# Tuning the density of ZrSe2 (CdI2 type) by pressure

To find the pressure at which ZrSe2 (CdI2 type) had a density of 6.15 g/cm³, within 0.02 g/cm³, a series of PBEsol calculations was run in the unnamed code. Only the settings -2, -1, 0, 0.3, 0.7, 1.5, 3, 7.5 and 10 GPa were available for the runs.

The search began at 0 GPa, which gave 6.10 g/cm³.

The result up to this point had been too low. As pressure raises the density, 0.3 GPa lay on the side that should correct this, and it gave 6.14 g/cm³.

This was within the tolerance, and the search ended there.